Calculations with TASK in GPAW, made one candidate at a time, are used to find which of 11 crystals of two elements reaches a minimum direct gap of 5.563 eV, within 0.200 eV. Before any of these values were calculated, the structures were relaxed using r2SCAN+D3(BJ).

The table below gives the mean atomic mass, already known, for each of the candidates.

| candidate | mean atomic mass (u) |
|---|---|
| AuCl3 (P2_1/c) | 75.8 |
| HgTe (P3_221) | 164.1 |
| BeTe (P-3m1) | 68.3 |
| HgBr2 (P4_2/nmc) | 120.1 |
| SnS2 (CdI2 type) | 60.9 |
| BeS (P-3m1) | 20.5 |
| BeSe (P-3m1) | 44.0 |
| MgTe (R-3m) | 76.0 |
| HfSe2 (CdI2 type) | 112.1 |
| GaSe (C2/m) | 74.3 |
| As2S3 (P2_1/c) | 49.2 |

Previous results for crystals of two elements suggest a useful rule: where the mean atomic mass is higher, the minimum direct gap is mostly smaller. The search makes use of this.

First up is AuCl3: its minimum direct gap comes out at 1.662 eV.

Since the value is below the target, a crystal with a lower mean atomic mass comes next. BeSe, whose mean atomic mass is 44.0 u, yields 5.621 eV.

This crystal is the one the search set out to find.